We look for the number of layers that brings the band gap of MoSeS (P-3m1) to 0.66 eV, within 0.02 eV, using PBE+D3(BJ) calculations in VASP 6.6.1. Only the settings 1, 2, 3 and 4 layers are available for runs.

The search starts at 3 layers, which gives 0.72 eV.

The value is above the target, but one run cannot show the direction. At 4 layers the result is 0.67 eV.

The result is close enough to 0.66 eV, and the search is complete after two runs.